I want to find the share of Al replaced by In at which Al2S3 (R-3c) has a volume per atom of 18.316 Å³, to within 0.200 Å³. The runs use PBEsol in the unnamed plane-wave code. Runs are possible only at the following settings: 0, 25, 50, 75 and 100 %.

I start at 100 %, which gives 21.966 Å³. The starting point was the extreme setting, and the value it produced was too high. Because no setting lies further out, the remaining candidates are all on one side. Running 75 % gives 20.628 Å³. From the last two runs, a linear estimate gives 32 %. The closest setting available is 25 %, and it gives 18.198 Å³. The result is within the tolerance, so no further runs are needed. The search took three runs in total.